# Which of the crystals that contain cadmium has the wanted band gap

Among 10 crystals that contain cadmium, we look for a band gap of 4.9 eV within 0.2 eV. Candidates are run one after another, with PBEsol in FLEUR MaX-R8.1. The structures were relaxed beforehand with PBE. The mean atomic mass of each candidate is already known:

| candidate | mean atomic mass (u) |
|---|---|
| ZnCdSiS4 (Imma) | 48 |
| Ba3CdF8 (Pm-3m) | 56 |
| CdCu2Sn (P-6m2) | 90 |
| Cd2Bi (cubic Laves) | 145 |
| CsCdI2Cl (Pmmm) | 107 |
| Ca3CdF8 (Pm-3m) | 32 |
| Eu3CdO4 (Pm-3m) | 79 |
| Cd2HgSe2S (I-4m2) | 103 |
| Zn3CdF8 (Pm-3m) | 38 |
| Sr3CdF8 (Pm-3m) | 44 |

Earlier results show a trend for crystals that contain cadmium. A higher mean atomic mass usually comes with a smaller band gap. We choose candidates with this in mind.

We calculate CsCdI2Cl first and get 1.6 eV.

The value is below the target. We move to a lower mean atomic mass and try ZnCdSiS4 (48 u), which gives 0.5 eV.

Against the rule of thumb, ZnCdSiS4 moves away from the target. The mean atomic mass is not all that matters. Since the result is too low, the next candidate has a lower mean atomic mass: Ca3CdF8, at 32 u, giving 4.8 eV.

This crystal is the one we were looking for.